We looked among 13 crystals of three elements for one whose minimum direct gap came to 0.690 eV, within 0.100 eV, calculating one candidate after another with HSE06 in the unnamed plane-wave code. The atomic positions and cells came from an earlier relaxation with r2SCAN+rVV10. Each candidate's mean atomic mass was already available and is listed below.

\begin{tabular}{lr}
\hline
candidate & mean atomic mass (u) \\
\hline
PtSnS4 (P2/m) & 74 \\
Sb2TeSe2 (R3m) & 106 \\
AlSnTe3 (P-31m) & 106 \\
W3Te5S (Cm) & 136 \\
ZnSnSe2 (P-6m2) & 86 \\
GeBi2Se4 (R3m) & 115 \\
ZrSnS4 (P2/m) & 56 \\
ZnPb2H6 (P2\_1/c) & 54 \\
As2Te2Se (R-3m) & 97 \\
WMoTe4 (Cmm2) & 132 \\
GeBi2Te4 (R3m) & 143 \\
ZnGe2H6 (P2\_1/c) & 24 \\
ZnPbO2 (P4mm) & 76 \\
\hline
\end{tabular}

For crystals of three elements, earlier results suggested that a higher mean atomic mass usually meant a smaller minimum direct gap, so the search followed that lead.

The calculation for WMoTe4, the first candidate, gave 1.443 eV. That was too high, so the next candidate had a higher mean atomic mass: GeBi2Te4, with 143 u. It gave 0.680 eV. This was the crystal in question, since its value lay within the tolerance of the target.